**Tuning the mean nearest-neighbour distance of Li3NbS4 (P-43m) by biaxial strain in the (001) plane**

We look for the biaxial strain in the (001) plane that brings the mean nearest-neighbour distance of Li3NbS4 (P-43m) to 2.396 Å, to within 0.001 Å, calculating with PET-OMat-S in UPET 0.3.1. Calculations were possible only at 0, +0.75, +1.5 and +2.25 %.

Starting with +1.5 %, we get 2.392 Å. The value so far is too low. Since stretching a crystal usually moves its atoms apart, the next setting should lie on the side that corrects this, so we try +2.25 %, which gives 2.396 Å. Since the result now agrees with the target within the tolerance, no further runs are needed.